The question is which of 12 crystals of four elements has a formation energy of −2.03 eV/atom, within 0.10 eV/atom. The formation energy is calculated with MACE-MPA-0 in MACE 0.3.16, one candidate at a time.

The mean nearest-neighbour distance for each candidate, from earlier calculations:

| candidate | mean nearest-neighbour distance (Å) |
|---|---|
| La2Al4Cu3Ag3 (Amm2) | 2.715 |
| CoIrRuSi6 (I4mm) | 2.382 |
| Al3GaIn3P7 (R3m) | 2.441 |
| Ba3Nb2PbO9 (P6_3/mmc) | 2.196 |
| NbPt4MoSi6 (Pm) | 2.453 |
| LaYBr3Cl3 (P3) | 2.876 |
| Y2ScInN4 (R-3m) | 2.365 |
| Sr2TiSnO6 (Amm2) | 2.095 |
| Ba2SrHf3O9 (P-3m1) | 2.261 |
| ZrTiSn2O6 (P4/mmm) | 2.145 |
| ZrHf2Cr2N5 (R3m) | 2.174 |
| YSc2TiO6 (R32) | 2.018 |

For crystals of four elements, earlier results show a higher formation energy mostly in those with a larger mean nearest-neighbour distance. The search follows this. I started with ZrHf2Cr2N5. Its formation energy comes out as −1.23 eV/atom. The value is too high, so a smaller mean nearest-neighbour distance is needed. YSc2TiO6, at 2.018 Å, gives −3.33 eV/atom. A straight line through the last two results puts the target at a mean nearest-neighbour distance of about 2.115 Å. Of those left, Sr2TiSnO6 comes nearest (2.095 Å), and it gives −2.81 eV/atom. Too low. I moved to a larger mean nearest-neighbour distance with ZrTiSn2O6 (2.145 Å), which gives −2.37 eV/atom. No crystal was found. Given the results so far and the rule that set the order of the search, the window for the mean nearest-neighbour distance is 2.145 Å to 2.174 Å. None of the remaining candidates lies in that window. The closest result: ZrTiSn2O6, with −2.37 eV/atom.